### Picking from crystals of space group Pmn2_1 a crystal with the right minimum optical phonon frequency

Here is the search for a minimum optical phonon frequency of 40.9 cm⁻¹, within 3.0 cm⁻¹, among 11 crystals of space group Pmn2_1. The minimum optical phonon frequency was calculated for one candidate at a time, with PET-OMat-S in UPET 0.3.1.

For each candidate, the bulk modulus is known from earlier work, and I've listed it below.

```
candidate   bulk modulus (GPa)
CoIrSi2                  195.8
AlNiPdBi                 103.1
Ti2CoNiSi2               169.4
TiAl2Co                  127.0
GaCoCuAs                 114.0
CoAgSn2                   64.5
MgCoO2                   123.5
TiNiSiGe                 132.0
VCo2MoSi2                218.7
PtIrSiGe                 180.4
ZrTiSi2                  140.0
```

Past results for crystals of space group Pmn2_1 show the bulk modulus and minimum optical phonon frequency rising together for the most part, with a higher bulk modulus generally meaning a higher minimum optical phonon frequency. That shaped the order of the search.

The search began with PtIrSiGe, giving 60.6 cm⁻¹. Since the result is above the target, I picked Ti2CoNiSi2, whose bulk modulus is lower, at 169.4 GPa. It came out at 139.8 cm⁻¹. The result for Ti2CoNiSi2 moved away from the target, against the rule of thumb, so the bulk modulus is clearly not all that counts. With the result too high, I turned to AlNiPdBi, which has a lower bulk modulus (103.1 GPa), and obtained 63.2 cm⁻¹. With the result too high, I turned to CoAgSn2, which has a lower bulk modulus (64.5 GPa), and obtained 38.9 cm⁻¹. So the answer is CoAgSn2, at 38.9 cm⁻¹, found in four runs.